This section searches 10 films that contain aluminium for a crystal with a band gap of 1.4 eV, allowing a deviation of 0.1 eV. Calculations with LDA in the unnamed code are carried out for one candidate after another. The following table summarizes the mean nearest-neighbour distance of the candidates, as obtained in earlier calculations.

<table>
<tr><th>candidate</th><th>crystal structure</th><th>film</th><th>mean nearest-neighbour distance (Å)</th></tr>
<tr><td>Mg2ZnAl3(11-20)</td><td>–</td><td>9 Å, Zn at the surface</td><td>2.713</td></tr>
<tr><td>Al5Ag(001)</td><td>P2/m</td><td>20.8 Å</td><td>2.778</td></tr>
<tr><td>AlAs(10-10)</td><td>wurtzite</td><td>10.4 Å</td><td>2.400</td></tr>
<tr><td>Mg2Al3Pb(11-20)</td><td>–</td><td>9 Å, Pb at the surface</td><td>2.814</td></tr>
<tr><td>Ti2Al3(111)</td><td>–</td><td>12 Å, Ti at the surface</td><td>2.746</td></tr>
<tr><td>Al2GaP3(11-20)</td><td>P3m1</td><td>3.8 Å</td><td>2.270</td></tr>
<tr><td>AlGaBiAs(11-20)</td><td>R3m</td><td>8.4 Å</td><td>2.504</td></tr>
<tr><td>AlN(110)</td><td>zinc blende</td><td>9.2 Å</td><td>1.831</td></tr>
<tr><td>AlAgTe2(110)</td><td>I-42d</td><td>13.2 Å</td><td>2.606</td></tr>
<tr><td>HfAl3(100)</td><td>I4/mmm</td><td>7.9 Å</td><td>2.779</td></tr>
</table>

For films that contain aluminium, earlier results show a general trend: where the mean nearest-neighbour distance is larger, the band gap is mostly smaller. This trend guides the choice.

1. Starting with Mg2ZnAl3(11-20), the search obtains a band gap of 0.0 eV.
2. This is too low, so the next candidate should have a smaller mean nearest-neighbour distance: Al2GaP3(11-20), with 2.270 Å. It gives 2.0 eV.
3. A linear estimate from the last two results suggests a mean nearest-neighbour distance of roughly 2.403 Å. The closest remaining candidate is AlAs(10-10) (2.400 Å), which yields 1.5 eV.

This crystal meets the target of 1.4 eV within the tolerance, and the search ends after three runs.